The aim is to find the share of Ni replaced by Pt at which FeNi3 (Cu3Au type) reaches a volume per atom of 13.9 Å³, to within 0.1 Å³. We use EAM calculations, run in LAMMPS 22 Jul 2025. We can only run the calculation at 0, 33.3, 66.7, 83.3 and 100 %.

At 0 %, the first run gives 11.1 Å³. A first run at the outermost setting gave a value that was too low. The only way to go from there is toward the other end, so we tried 66.7 % next and got 12.7 Å³. We are getting closer but have not reached the target yet, so we continue to 100 %, which gives 13.9 Å³. This is close enough to the target of 13.9 Å³, and the search ends after three runs.